The question here is at which strain along [110] under uniaxial stress the transverse strain of Zr2CuAgSi4 (P-4m2) reaches 0.11 %, within 0.03 %. We answer it with LDA calculations in CP2K. The calculations are restricted to the following settings: -1, -0.5, +0.5 and +1 %.

Starting at −1 %, we obtain 0.25 %.

Because a crystal that is stretched in one direction usually shrinks across it, a result that is too high tells us which side of the range to try next. We therefore choose −0.5 % and obtain 0.12 %. This is within the tolerance, and the search ends with two runs in total.